# The maximum zone-centre phonon frequency without LO shift of crystals that contain mercury: a screening study

We search 10 crystals that contain mercury for a crystal whose maximum zone-centre phonon frequency without LO shift is 350.09 cm⁻¹ to within 20.00 cm⁻¹. Each candidate is calculated separately with PBEsol, using VASP.

Each candidate is listed with its mean atomic mass, which is known beforehand.

```
candidate   structure  mean atomic mass (u)
Mg5Hg3SeS7       P3m1                    64
Cd3HgSe2S2       P3m1                    95
HgPbO2           R-3m                   110
MgZnHg3Te5       Imm2                   133
YHg2           P6/mmm                   163
HgPtF6           R-3m                    64
Au2HgN         P4/mmm                   152
Zn3HgS4          P3m1                    66
HgPb3Te3Se       Amm2                   160
CdHg2S3          P3m1                   102
```

For crystals that contain mercury, earlier results suggest that the maximum zone-centre phonon frequency without LO shift is mostly lower where the mean atomic mass is higher. We use this as a guide. The first candidate is Cd3HgSe2S2, and its maximum zone-centre phonon frequency without LO shift comes out as 284.05 cm⁻¹. Because the last result is too low, the next choice is Zn3HgS4, a crystal with a lower mean atomic mass (66 u). It gives 338.07 cm⁻¹. The result is within the tolerance, so this is the crystal we were looking for.